This brief seeks the pressure that brings the lattice parameter c of GaN (wurtzite) to 5.0890 Å within 0.0050 Å, using PET-MAD-S 1.6 in UPET 0.3.1. The choice of setting is confined to 0, 4, 8 and 12 GPa.

The first run, at 0 GPa, gives 5.1860 Å. Because pressure usually shortens the lattice parameters, a value that is too high points towards 8 GPa. That setting yields 5.1189 Å.

A linear estimate from the last two runs puts the target near 11.6 GPa. The closest setting available, 12 GPa, gives 5.0893 Å. That meets the target of 5.0890 Å within the tolerance, and the search stops after three runs.

All runs described above are listed below in the order in which they were carried out.

```
pressure (GPa)	c (Å)
0	5.1860
8	5.1189
12	5.0893
```